# A wanted transverse speed of sound for MgTe (wurtzite): finding the right share of Te replaced by S

For MgTe (wurtzite), a transverse speed of sound of 1.70 km/s is wanted, with a tolerance of 0.05 km/s. The share of Te replaced by S is changed from run to run, and the transverse speed of sound is calculated each time with PBEsol in VASP. Runs are restricted to a fixed set of settings, namely 0, 25, 50, 75 and 100 %.

The search is started at 50 %, where 2.03 km/s is obtained. Here the result lies too high. To find out which way to go, a second run is needed, and it is made at 0 %. A value of 1.72 km/s is obtained. The required accuracy has been reached, and the search is finished with two runs.